**Target mean nearest-neighbour distance for GaP (zinc blende): search over thickness of a film with (110) faces**

Goal: a mean nearest-neighbour distance of 2.3339 Å for GaP (zinc blende), within 0.0020 Å, by varying the thickness of a film with (110) faces. All runs use PBEsol in VASP 6.6.1. Only the settings 3.8, 9.6, 15.4 and 21.1 Å are available for runs.

The first run, at 15.4 Å, gives 2.3390 Å. The value is too high. With only one run the direction is unknown, so the next run probes 3.8 Å and gives 2.2817 Å. Since the results at 3.8 Å and 15.4 Å bracket the target, 9.6 Å is tried next and gives 2.3346 Å. Result at 9.6 Å: 2.3346 Å. This meets the target, and the search ends after three runs.